The search here runs through 10 crystals of space group Cm that contain sulfur, looking for a minimum optical phonon frequency of 55.3 cm⁻¹ within 2.0 cm⁻¹. Each candidate is calculated in turn with PET-MAD-S 1.6+D3(BJ), using UPET. Earlier calculations already give the mean nearest-neighbour distance of each candidate, as the table shows.

```json
[
  {"candidate": "Sb4Te3S3", "mean nearest-neighbour distance (Å)": 2.76},
  {"candidate": "Zn5PbSe3S3", "mean nearest-neighbour distance (Å)": 2.39},
  {"candidate": "ZnCu2SiSeS3", "mean nearest-neighbour distance (Å)": 2.22},
  {"candidate": "Ge2Sn2Se7S", "mean nearest-neighbour distance (Å)": 2.58},
  {"candidate": "Zn3TeSeS", "mean nearest-neighbour distance (Å)": 2.40},
  {"candidate": "In3TeSeS", "mean nearest-neighbour distance (Å)": 2.62},
  {"candidate": "Hg5PbSe3S3", "mean nearest-neighbour distance (Å)": 2.59},
  {"candidate": "NbReMoS6", "mean nearest-neighbour distance (Å)": 2.40},
  {"candidate": "Cd2SbPS6", "mean nearest-neighbour distance (Å)": 2.29},
  {"candidate": "TiSn3Se2S6", "mean nearest-neighbour distance (Å)": 2.52}
]
```

Previous results offer a hint for crystals of space group Cm that contain sulfur: where the mean nearest-neighbour distance is larger, the minimum optical phonon frequency is mostly lower. The search starts with Ge2Sn2Se7S, which gives 23.8 cm⁻¹. Below the target, then. Next in line is Zn3TeSeS, chosen for its smaller mean nearest-neighbour distance of 2.40 Å, and it gives 65.2 cm⁻¹. Too high, then. Next is TiSn3Se2S6, whose mean nearest-neighbour distance of 2.52 Å is larger, and it yields 55.0 cm⁻¹. This is the crystal the search was looking for, found after three runs.